# Selecting by volume per atom among crystals of space group R3m that contain selenium

I sought, among 13 crystals of space group R3m that contain selenium, a crystal with a volume per atom of 28.272 Å³ within 0.300 Å³. The volume per atom was computed with PET-OMat-S+D3(BJ) in UPET, one candidate at a time.

I list here the mean atomic mass of the candidates, a quantity already available for all of them.

| candidate | mean atomic mass (u) |
|---|---|
| Hg5TeSe2S2 | 135.3 |
| ZnCdSe2 | 83.9 |
| Zn5TeSe2S2 | 67.7 |
| Al4TeSe2S | 53.2 |
| ScSb3Te3Se3 | 103.0 |
| BiPTe2Se | 114.8 |
| ZnSe | 72.2 |
| BiSbSe3 | 113.5 |
| WSe2 | 113.9 |
| Cd5TeSe2S2 | 91.2 |
| BiSbSeS2 | 94.8 |
| Zn7Se3S4 | 58.8 |
| GaSe | 74.3 |

For crystals of space group R3m that contain selenium, previous results indicate that the volume per atom is mostly larger when the mean atomic mass is higher. This tells me which candidate to take next.

1. The first candidate is Al4TeSe2S, with a volume per atom of 24.978 Å³.
2. Too low. The next choice is therefore ZnCdSe2, with a higher mean atomic mass of 83.9 u. Its result is 25.594 Å³.
3. The result is below the target. Moving to a higher mean atomic mass, I took ScSb3Te3Se3, at 103.0 u, which gives 28.195 Å³.

The search is over: this is the crystal that meets the target of 28.272 Å³.